## Cd5SeS4 (Cm): finding the biaxial strain in the (010) plane for a given band gap

Question: at which biaxial strain in the (010) plane does the band gap of Cd5SeS4 (Cm) reach 0.610 eV, within 0.020 eV? Calculations with PBEsol in VASP answer it. The set of possible settings is fixed. It consists of 0, +1, +2 and +3 %.

A first calculation at 0 % yields 0.836 eV. A value that is too high at an end setting leaves one direction open. The search takes that direction. +1 % gives 0.753 eV.

The last two runs define a straight line. It hits the target near +2.7 %. The run at +3 %, the nearest setting, gives 0.567 eV. The results at +1 % and +3 % bracket the target. So +2 % is next. Result: 0.664 eV. The target of 0.610 eV sits between two neighbouring settings, +2 % and +3 %. Neither result is within the tolerance. The best available choice is +3 %, which gives 0.567 eV. A linear estimate places the target at about +2.6 %.

The runs described so far are listed below in order.

\begin{tabular}{lr}
\hline
strain (\%) & band gap (eV) \\
\hline
0 & 0.836 \\
1 & 0.753 \\
3 & 0.567 \\
2 & 0.664 \\
\hline
\end{tabular}